### Searching films with (010) faces for a chosen electron affinity

The task is to find which of 16 films with (010) faces has an electron affinity of 2.838 eV, within 0.100 eV. We shall calculate the electron affinity with PBE0@PBE in GPAW 26.7.0, taking one candidate after another. A separate method, PBEsol, was used to relax the crystal structures before these calculations were run.

Earlier calculations give the band gap for every candidate, as shown here.

```
candidate,crystal structure,film,band gap (eV)
YTaO4(010),P2/c,16.3 Å,6.75
ZrS2(010),P2_1/c,12.7 Å,2.39
AlGaB2N4(010),Cm,4.2 Å,3.50
AlGa2AsP2(010),Cm,5.9 Å,1.70
AlGaIn3As5(010),Cm,8.4 Å,2.25
SnS(010),Pnma,8.0 Å,2.30
ZrHfO4(010),P2_1/m,7.2 Å,6.31
Zn2Cd2TeSe3(010),Cm,4.2 Å,3.97
CsI3(010),Pnma,13.6 Å,3.41
ZnCdSe2(010),Cm,8.3 Å,3.34
BaCl2(010),Pnma,7.0 Å,7.29
SiGeN2O(010),Cc,8.5 Å,4.53
Ga3InP4(010),Cm,3.9 Å,3.22
CaH2(010),Pnma,5.3 Å,4.73
Al3GaP4(010),Cm,3.9 Å,3.64
GaAlN2(010),Pmc2_1,10.9 Å,4.29
```

For films with (010) faces, earlier results suggest that the electron affinity is mostly smaller where the band gap is larger. This is our guide in choosing the next candidate.

1. The search starts with YTaO4(010), for which we obtain 2.484 eV.
2. We are below the target, so we go to ZrHfO4(010), whose band gap is smaller at 6.31 eV. This gives 1.089 eV.
3. The result for ZrHfO4(010) has moved away from the target, against the rule of thumb, so band gap is not all that counts. We carry on with the search. We are below the target, so we go to AlGaB2N4(010), whose band gap is smaller at 3.50 eV. This gives 3.176 eV.
4. If we draw a straight line through the last two results, the target falls at a band gap of roughly 3.96 eV. The closest remaining candidate is Zn2Cd2TeSe3(010) (3.97 eV), which gives 2.826 eV.

That is close enough to the target of 2.838 eV, so the search ends with this crystal.